For Ni3S4 (Fd-3m), the pressure is varied until the calculated volume per atom equals 13.7 Å³ within 0.1 Å³. All runs use PBEsol in VASP. Calculations are available only at the following settings: 0, 4, 8 and 12 GPa.

The search begins at 0 GPa, which gives 14.4 Å³. The value so far is too high. Since pressure lowers the volume per atom, the next run uses 8 GPa, which gives 13.7 Å³. The result is close enough to the target, and the search stops after two runs.